Finding the share of Ni replaced by Mn that gives Fe2CoNi3Pt2 (C2/m) a chosen volume per atom

At which share of Ni replaced by Mn does the volume per atom of Fe2CoNi3Pt2 (C2/m) reach 13.035 Å³, to within 0.030 Å³? Calculations with MACE-MPA-0 in MACE are used to find out. Runs are possible at 0, 33.3, 66.7 and 100 % and at no other settings.

We begin at 0 %, which gives 12.651 Å³. With the first run already at an end of the range and its value too low, there was just one direction left to go. Moving that way to 66.7 % gave 13.050 Å³. This meets the target. The setting sought is 66.7 %, where the value is 13.050 Å³, and two runs were needed to find it.